Using r2SCAN in the unnamed plane-wave code, the Debye temperature is calculated for candidates from 12 crystals that contain molybdenum in turn until one lies within 20.0 K of 396.7 K.

Earlier calculations give the mean nearest-neighbour distance for every candidate, as shown in the following table.

```
candidate,mean nearest-neighbour distance (Å)
MoO3 (P4/nmm),1.793
FeMo (CsCl type),2.613
PtIrWMo (Pmm2),2.733
CrMoCN (P-6m2),2.066
NbWMo2 (P2/m),2.750
WMo2C3 (P-6m2),2.194
MoB2 (P6/mmm),1.964
TaWMoP3 (P3m1),2.469
TaMo (CsCl type),2.785
Mo2SiGe3 (Amm2),2.636
AlRu2Mo (Heusler),2.633
TiMoN2 (P6_3/mmc),2.145
```

The candidates are crystals that contain molybdenum. For such crystals that contain molybdenum, earlier results link a larger mean nearest-neighbour distance with a lower Debye temperature in most cases. The choice relies on this link.

MoB2 is calculated first and gives 778.4 K. The result is too high, so the next candidate has a larger mean nearest-neighbour distance: Mo2SiGe3, at 2.636 Å. It gives 591.0 K. Above target. Next is TaMo, chosen for its larger mean nearest-neighbour distance (2.785 Å), with the result 305.2 K. Fitting a straight line to the last two points gives a target mean nearest-neighbour distance near 2.737 Å. PtIrWMo, with 2.733 Å, is the nearest candidate left and gives 425.2 K. Since the value is above the target, a crystal with a larger mean nearest-neighbour distance is chosen next. This is NbWMo2 (2.750 Å), which gives 406.0 K. With this result the target of 396.7 K is met, and the search stops after five runs.